Among 15 crystals of space group P-6m2, the aim is one with a density of 6.77 g/cm³, give or take 0.20 g/cm³. The density is calculated with PBE+D3(BJ) in VASP for one candidate after another. The mean atomic mass of every candidate is already known and is listed below.

| candidate | mean atomic mass (u) |
|---|---|
| MoPI | 85 |
| NbWSe4 | 99 |
| Ta2NbMoS8 | 67 |
| ReMoP2Br2 | 84 |
| TaNbW2Se4S4 | 90 |
| ReMoTe4 | 132 |
| ZnHgSe2 | 106 |
| ReWSe4 | 114 |
| ScVSe2O2 | 48 |
| ScIn2Sb2As | 99 |
| Al4B4SbAs3N4 | 35 |
| HfWSe2S2 | 97 |
| VSnTe2S2 | 81 |
| AlB2As3 | 46 |
| In4Se3S | 91 |

Guided by earlier results for crystals of space group P-6m2, the search relies on the finding that those with a higher mean atomic mass mostly show a higher density. Starting with ReWSe4, the calculation gives 9.71 g/cm³. Since the value is above the target, Ta2NbMoS8 follows, its mean atomic mass of 67 u being lower. It returns 6.05 g/cm³. A straight line through the last two results puts the target at a mean atomic mass of about 76 u. Of the candidates left, VSnTe2S2 comes nearest (81 u), and it gives 5.98 g/cm³. That result for VSnTe2S2 does not fit the rule of thumb, showing that more than mean atomic mass is at play. More candidates remain to be tried. Since the value is below the target, In4Se3S follows, its mean atomic mass of 91 u being higher. It returns 5.30 g/cm³. Against expectation, In4Se3S lands further from the target. Clearly mean atomic mass alone does not decide the outcome, and the search continues. To bring the value up, a crystal with a higher mean atomic mass is chosen: ZnHgSe2, at 106 u. It gives 6.67 g/cm³. That matches the target of 6.77 g/cm³, so this crystal is the one sought.